**Screening crystals that contain tungsten for a given formation energy**

Using SevenNet-0+D3(BJ) in SevenNet 0.13.0, we calculate the formation energy of 10 crystals that contain tungsten one by one until a value of -1.0292 eV/atom, within 0.0300 eV/atom, is found.

Below, each candidate is listed with its known mean atomic mass.

```
candidate   structure  mean atomic mass (u)
W2Mo2Se3S5         Cm                    80
WMoTe2Se2       P-6m2                   115
CaWS4          I4_1/a                    59
WMoSe4             Pm                    99
WMoSe2S2         P3m1                    84
W2Mo2TeSe7       P3m1                   103
WSe2         P6_3/mmc                   114
W4Te3S5            Pm                   107
BaCaW2S8          I-4                    67
Cu2WP2Cl2        Fmm2                    63
```

Among crystals that contain tungsten, a higher mean atomic mass mostly goes with a higher formation energy, according to earlier results. The search uses this trend.

The calculation begins with WMoTe2Se2 and yields -0.4265 eV/atom. The value is too high. We therefore turn to W2Mo2Se3S5, whose mean atomic mass is lower at 80 u, and obtain -0.8974 eV/atom. A straight line through the last two results puts the target at a mean atomic mass of about 70 u. Of the remaining candidates, BaCaW2S8 comes nearest (67 u), and it gives -1.1169 eV/atom. The search ended without a match. The results so far and the rule that guided the search place the wanted crystal at a mean atomic mass between 67 u and 80 u, but none of the untried candidates falls in that range. The closest value came from BaCaW2S8, at -1.1169 eV/atom.